The aim is to find the share of Te replaced by Se at which the lattice parameter b of HfTeS (single layer) reaches 6.392 Å, within 0.007 Å. This is determined by a series of PBEsol calculations in GPAW. Calculations are available only at the following settings: 0, 25, 50, 75 and 100 %.

A first calculation is made at 25 % and returns 6.428 Å. The value is too high. Since one run alone does not indicate the direction, a further calculation is performed at 75 %. It yields 6.359 Å. A linear estimate from the two latest runs gives approximately 51 %. The nearest available setting is 50 %, where the result is 6.394 Å. The result lies within the tolerance, so the search is concluded.